**Finding the thickness of a film with (110) faces at which InAs (zinc blende) reaches a chosen minimum direct gap**

This part asks at which thickness of a film with (110) faces the minimum direct gap of InAs (zinc blende) comes to 0.375 eV, with a tolerance of 0.060 eV. To answer this, calculations were run with PBEsol in Quantum ESPRESSO 7.5. It should be kept in mind that runs are possible only at 4.3, 8.6, 12.9 and 17.2 Å.

At 8.6 Å, the first calculation gives 0.834 eV.

Because the result is too high and the direction is not yet known, a second run is made at 4.3 Å. This gives 1.551 eV.

The last step went the wrong way, so the next run is at 17.2 Å, on the other side. It gives 0.388 eV.

This meets the target of 0.375 eV within the tolerance, and the search ends.

The following table gathers every run from this section, listed in the order they were made.

| thickness (Å) | minimum direct gap (eV) |
|---|---|
| 8.6 | 0.834 |
| 4.3 | 1.551 |
| 17.2 | 0.388 |